We seek the shear strain between [001] and [110] at which BAs (zinc blende) has a band gap of 1.186 eV, to within 0.009 eV, and determine it with TPSS calculations in VASP. Calculations are available only at the following settings: 0, +1.12, +2.25 and +3.38 %.

The first run, at +1.12 %, gives 1.139 eV.

The result falls short of the target. One run cannot show the direction, so we try 0 % as well and obtain 1.188 eV.

The result meets the target of 1.186 eV within the tolerance, which ends the search after two runs.

An interpolation between the runs places the exact value of 1.186 eV at about +0.05 %.